# Which biaxial strain in the (001) plane gives GaInTeSe (Fmmm) the wanted density

At which biaxial strain in the (001) plane does GaInTeSe (Fmmm) reach a density of 5.37 g/cm³, to within 0.01 g/cm³? This is settled by PBE calculations run in CP2K. Only 0, +0.75, +1.5 and +2.25 % are available as settings for the runs.

Run 1, at +2.25 %, comes out at 5.30 g/cm³. Current result is too low, and stretching a crystal usually lowers its density. That points to +0.75 %, which comes out at 5.41 g/cm³. Drawing a straight line through the two latest results puts the target at about +1.30 %, so +1.5 % is used as the nearest available setting. Result: 5.35 g/cm³. Search ends without a match. The target of 5.37 g/cm³ lies between the results for +0.75 % and +1.5 %, which are neighbouring settings, but neither is within tolerance. Closest is +1.5 % at 5.35 g/cm³. A straight line between the two results reaches the target at about +1.25 %.